**Searching crystals of space group P4/mmm for a target transverse speed of sound**

The task is to find, among 12 crystals of space group P4/mmm, the one with a transverse speed of sound of 2.677 km/s within 0.070 km/s. Calculations with MACE-MPA-0 in MACE treat the candidates one by one. The following table gives the mean nearest-neighbour distance of each candidate from earlier calculations.

```json
[
  {"candidate": "SrCaCu2O4", "mean nearest-neighbour distance (Å)": 2.1128},
  {"candidate": "BaCaSn2O6", "mean nearest-neighbour distance (Å)": 2.2187},
  {"candidate": "TaCo6Mo", "mean nearest-neighbour distance (Å)": 2.5397},
  {"candidate": "Sr2CaPbO", "mean nearest-neighbour distance (Å)": 2.7412},
  {"candidate": "Ba2TaAlO6", "mean nearest-neighbour distance (Å)": 2.1565},
  {"candidate": "TaMoC2", "mean nearest-neighbour distance (Å)": 2.2141},
  {"candidate": "InPbO2", "mean nearest-neighbour distance (Å)": 2.5637},
  {"candidate": "MgZr2As3Cl", "mean nearest-neighbour distance (Å)": 2.6733},
  {"candidate": "InCuPt2", "mean nearest-neighbour distance (Å)": 2.7895},
  {"candidate": "Ba2AlSbO6", "mean nearest-neighbour distance (Å)": 2.1579},
  {"candidate": "La2InCu", "mean nearest-neighbour distance (Å)": 3.2382},
  {"candidate": "NaLaHf2O6", "mean nearest-neighbour distance (Å)": 2.2103}
]
```

The search relies on a trend from earlier results for crystals of space group P4/mmm: where the mean nearest-neighbour distance is larger, the transverse speed of sound is mostly lower. Starting with InCuPt2, the search obtains 1.991 km/s. The value is too low, so TaCo6Mo, with a smaller mean nearest-neighbour distance of 2.5397 Å, comes next and gives 3.324 km/s. A straight line through the last two results reaches the target at a mean nearest-neighbour distance near 2.6609 Å. Nearest among those left is MgZr2As3Cl (2.6733 Å), with a result of 2.642 km/s. MgZr2As3Cl meets the target with 2.642 km/s, after three runs.